Finding the pressure that gives MgFePbH6 (F-43m) a chosen band gap

In this example we want to find the pressure at which the band gap of MgFePbH6 (F-43m) comes to 1.875 eV, within 0.030 eV. We answer this with calculations using HSEsol in VASP. Before these calculations, the crystal structures had already been relaxed with a different method, PBEsol. Only 0, 4, 8, 12 and 16 GPa are available as settings for the runs, and any answer must be chosen from among them.

Our first calculation, at 0 GPa, yields 2.409 eV. Since the first run sat at the edge of the available settings and its value was too high, all remaining candidates lie on one side. Of these, 4 GPa comes next, and it gives 2.237 eV.

A straight line through the last two runs reaches the target at about 12.4 GPa. The nearest setting available is 12 GPa, and it gives 1.894 eV. That result is close enough to the target, 1.875 eV, and the search ends after three runs.

It helps to see the runs side by side, so the table that follows collects them in the order we ran them.

```
pressure (GPa)  band gap (eV)
0                       2.409
4                       2.237
12                      1.894
```